Finding the share of In replaced by Hg at which In4PN3 (Pmm2) reaches a target lattice parameter b

Calculations with LDA in SIESTA are used to determine the share of In replaced by Hg at which the lattice parameter b of In4PN3 (Pmm2) equals 7.415 Å, within a tolerance of 0.003 Å. Only the settings 0, 6.25, 12.5 and 25 % can be used in the calculations.

The run at 0 % serves as a starting point and gives 7.388 Å. An extreme setting was tried first. Its result falls short of the target, which leaves settings on one side only. Next: 6.25 %, with 7.416 Å. The result falls within the tolerance, and the search stops after two runs.